# Effect of pressure on the density of Mg2ZnGe3S6 (P2/m)

Target: a density of 4.2 g/cm³ for Mg2ZnGe3S6 (P2/m), within 0.1 g/cm³. Setting varied: pressure. Method: CHGNet 0.3.0 in the chgnet package. Values are available at 0, 3, 6 and 9 GPa. Other settings have no entries.

Run 1 is at 0 GPa. The result is 3.8 g/cm³. The value so far is too low. Since pressure raises the density, the next run uses 6 GPa. It gives 4.2 g/cm³. This is within the tolerance. The search ends here.